Finding a crystal with a wanted transverse speed of sound among crystals that contain oxygen

We want to find, among 12 crystals that contain oxygen, one with a transverse speed of sound of 4.660 km/s give or take 0.100 km/s. Each candidate is calculated in turn using SIESTA with PBE+D3. Each candidate's volume per atom is known from previous calculations and is listed below.

```
candidate                  volume per atom (Å³)
MgZnAl4O8 (F-43m)                         9.698
LaAlO3 (cubic perovskite)                10.958
In2Ag3BiO6 (C2/m)                        16.445
Ba2ZnHgO4 (P4/mmm)                       18.897
GeO2 (P4_2/mnm)                           9.897
CdSnO3 (R32)                             13.478
Zn3CdO4 (P3m1)                           13.237
AlGa2InO6 (R3)                           10.379
ZnO (wurtzite)                           12.270
LiBiO3 (R-3c)                            12.582
LiAuO (I4/mmm)                           13.330
SiCO4 (C222_1)                            9.886
```

The search draws on a trend seen in earlier results for crystals that contain oxygen: a larger volume per atom mostly comes with a lower transverse speed of sound.

For CdSnO3, the first candidate, we get 2.684 km/s. Too low, so we pick a candidate with a smaller volume per atom. MgZnAl4O8 has 9.698 Å³ and gives 4.848 km/s. The last two results, joined by a straight line, point to a volume per atom near 10.026 Å³. Running GeO2, whose volume per atom of 9.897 Å³ is the nearest among those left, gives 4.232 km/s. The result is below the target. Next is SiCO4, whose volume per atom is smaller at 9.886 Å³, and it comes out at 4.568 km/s. This is the crystal we were looking for, and the search ends here.